Below, the share of S replaced by Se is varied for Li2MgSnS4 (Pc) until its mean nearest-neighbour distance lies within 0.0060 Å of 2.4921 Å. The calculations were done in SevenNet 0.13.0 with SevenNet-0. Results can be looked up for the settings 0, 12.5, 50, 75 and 100 %, but not for any intermediate setting.

A first calculation at 50 % yields 2.4713 Å.

This value is too low. With only one run we cannot tell in which direction to move, so we try 0 % next and get 2.4340 Å.

A linear estimate from the last two runs puts the target near 78 %. We use the closest available setting, 75 %, and get 2.4888 Å.

That is close enough to the target of 2.4921 Å, and the search ends after three runs.

The runs described so far are summarised below, in the order in which they were made.

| share replaced (%) | mean nearest-neighbour distance (Å) |
|---|---|
| 50 | 2.4713 |
| 0 | 2.4340 |
| 75 | 2.4888 |